Finding the pressure that gives Co2SO (P-6m2) a target volume per atom

Using PBE in Quantum ESPRESSO 7.5, the pressure was adjusted from run to run to bring the volume per atom of Co2SO (P-6m2) to 10.319 Å³, within 0.020 Å³. The available settings are limited to 0, 2.5, 5 and 10 GPa.

A first calculation at 5 GPa returns 10.198 Å³. The current value is too low, and pressure lowers the volume per atom. The search therefore continued with 2.5 GPa, which produced 10.316 Å³. As this is close enough to the target of 10.319 Å³, no further runs were needed.